To find which of 9 crystals of space group P-3m1 reaches a basal-plane phonon-limited resistivity at 300 K of 15.98 μΩ cm within 2.00 μΩ cm, the candidates are calculated one after another with the unnamed code at the PBEsol level.

Previous calculations have established the Drude plasma energy for each candidate, and the table that follows gathers these results.

\begin{tabular}{lr}
\hline
candidate & Drude plasma energy (eV) \\
\hline
Sc2ZrN3 & 5.000 \\
Ti3CN2 & 6.614 \\
Ti3Cu2Mo & 3.803 \\
Sc2HfN3 & 5.383 \\
Ti3MoGe2 & 3.379 \\
Sc2TiN3 & 4.518 \\
Zr3CN2 & 7.210 \\
Hf3CN2 & 7.632 \\
Ti3MoSi2 & 3.392 \\
\hline
\end{tabular}

For crystals of space group P-3m1, earlier results show that the Drude plasma energy and the basal-plane phonon-limited resistivity at 300 K mostly move in opposite directions, with a higher Drude plasma energy usually coinciding with a lower basal-plane phonon-limited resistivity at 300 K, and the search made use of this.

Beginning with Ti3MoSi2, one obtains a basal-plane phonon-limited resistivity at 300 K of 73.92 μΩ cm. As the result exceeds the target, the search turns to a crystal with a higher Drude plasma energy, namely Ti3CN2 (6.614 eV), and obtains 15.43 μΩ cm. As this result meets the target within the tolerance, this crystal is the one being looked for, and the search was complete after two runs.